The task: find which of 10 crystals of space group P-62m reaches a density of 9.71 g/cm³, within 0.20 g/cm³, calculating one candidate at a time with PBE in SIESTA. For all candidates the mean atomic mass is known beforehand:

| candidate | mean atomic mass (u) |
|---|---|
| CaCdPb | 119.9 |
| LiLaNi | 68.2 |
| LaInAu | 150.2 |
| CaCdSn | 90.4 |
| VN | 32.5 |
| NaO | 19.5 |
| NbV2N3 | 39.5 |
| TaC | 96.5 |
| CaCdGe | 75.0 |
| Ti6Si2B | 39.4 |

Earlier results for crystals of space group P-62m show that those with a higher mean atomic mass mostly have a higher density. This guides the choice.

1. Calculated first, CaCdSn gives 5.54 g/cm³.
2. The value is too low, so LaInAu is tried next for its higher mean atomic mass of 150.2 u. It gives 9.63 g/cm³.

This crystal is the one looked for, found after two runs.